# Biaxial strain in the (001) plane and the electron mean free path at 300 K of Ag (fcc)

The runs below seek the biaxial strain in the (001) plane at which Ag (fcc) has an electron mean free path at 300 K of 52.9 nm, within 0.1 nm. All of them were carried out with PBEsol in the unnamed code. Runs can be carried out at -1.5, -0.75, 0, +0.75 and +1.5 % and at no other settings.

The search begins at +0.75 %, where the result is 52.0 nm.

This is too low, and a single run does not show which way to move, so a second run is made at +1.5 %, which gives 51.2 nm.

A linear estimate from the last two runs places the target near −0.09 %, so the next run is made at the nearest available setting, 0 %. It yields 52.5 nm.

Drawing a straight line through the two most recent results puts the target at about −0.46 %. The closest setting that can be used is −0.75 %, which gives 52.9 nm.

The result falls within the tolerance around the target 52.9 nm, which ended the search after four runs.